Which of 8 crystals that contain phosphorus has an effective electron mass of 0.518 mₑ, within 0.020 mₑ? To answer this, the effective electron mass is computed for each candidate in turn, with PBE+D3 in CP2K. Structural relaxation preceded these calculations and was performed with PBE+D3(BJ).

The candidates and their band gaps, taken from earlier calculations, are as follows.

```
candidate  structure  band gap (eV)
GaB5P2N4          Cm           0.87
As4P3Cl3          Pc           0.71
Rb5PCl2       P4/mmm           0.41
GaB5PN5         Amm2           0.70
Al2AsPO8        P222           3.38
GeP             C2/m           0.31
Rb5PBr2       P4/mmm           0.46
AlB5PN5         Amm2           0.70
```

For crystals that contain phosphorus, a larger band gap has in earlier results usually been accompanied by a larger effective electron mass. The next candidate was selected accordingly. The first candidate is GaB5PN5, with a calculated effective electron mass of 0.483 mₑ. To raise the result, a candidate with a larger band gap is selected: GaB5P2N4 (0.87 eV), giving 0.844 mₑ. Since the result is too high, As4P3Cl3 is chosen next for its smaller band gap of 0.71 eV. Its calculated value is 0.510 mₑ. Its value lies within the tolerance, and it is thus the crystal sought.